The search covers 9 crystals of space group R-3m, with the goal of a density of states near the Fermi level of 0.11 states/eV per atom within 0.02 states/eV per atom. One candidate at a time is calculated with OFR2, run in VASP 6.6.1. Structural relaxation was carried out in advance with r2SCAN, and the values were calculated for those structures. The mean atomic mass of each candidate is known beforehand and appears in the table below.

```
candidate,mean atomic mass (u)
CaCu4As2,63.4
Nb2V3Mo,72.4
CuPd,85.0
PdPt,150.8
MnB2,25.5
Ti5Al2C3,32.9
AuPd,151.7
TaB2,67.5
AgPd,107.1
```

The search is guided by a trend seen in earlier results for crystals of space group R-3m, where a higher mean atomic mass mostly comes with a higher density of states near the Fermi level.

The search starts with CuPd. Its calculated density of states near the Fermi level is 0.48 states/eV per atom.

To bring the value down toward the target, we move to a lower mean atomic mass with TaB2, whose mean atomic mass is 67.5 u. Its result is 0.11 states/eV per atom.

The result falls within the tolerance, so this crystal is the one sought, found after two runs.